Finding a crystal with a wanted formation energy among crystals that contain boron

This search goes through 10 crystals that contain boron looking for a formation energy of -0.36 eV/atom within 0.02 eV/atom. The formation energy of each candidate comes from a separate LDA calculation in the unnamed plane-wave code. Each candidate's mean nearest-neighbour distance is known from previous calculations and is listed below.

```
candidate   structure  mean nearest-neighbour distance (Å)
WB           I4_1/amd                                2.083
BN           wurtzite                                1.548
FeCoPdPtB4         P1                                1.954
AlBSbN          P-6m2                                1.986
B5Sb3N8          P3m1                                1.766
Ga4B2Sb5P          P1                                2.280
B2PN               Cm                                1.681
Al2InBP4          R3m                                2.225
Co2MoB4          Immm                                1.908
Al2InBAs4         R3m                                2.318
```

The search draws on a trend seen in earlier results for crystals that contain boron: a larger mean nearest-neighbour distance mostly comes with a higher formation energy.

1. For BN, the first candidate, we get -1.54 eV/atom.
2. The result is below the target. Next is Al2InBP4, whose mean nearest-neighbour distance is larger at 2.225 Å, and it comes out at -0.21 eV/atom.
3. From the last two results, a linear estimate gives a mean nearest-neighbour distance of about 2.149 Å. WB, at 2.083 Å, is the closest remaining candidate, and the calculation gives -0.43 eV/atom.

The search ends here without a match. Based on the results so far and the rule that guided the search, the wanted crystal should have a mean nearest-neighbour distance between 2.083 Å and 2.225 Å, but none of the untried candidates falls in that range. The closest result came from WB, at -0.43 eV/atom.